### Finding the pressure that gives KScRu2O6 (P4/mmm) a desired density

For KScRu2O6 (P4/mmm), the pressure is sought at which its density comes to 5.69 g/cm³, within 0.02 g/cm³, by means of PBEsol calculations performed with Quantum ESPRESSO 7.5. Calculations are available only at 0, 3, 6 and 12 GPa, so the answer can be given only in terms of these settings.

The first setting tried is 0 GPa, which gives 5.62 g/cm³.

The value obtained so far is too low, and since pressure raises the density, the next run was placed at 3 GPa, which gave 5.70 g/cm³. The result is thus within the tolerance, which concludes the search after two runs.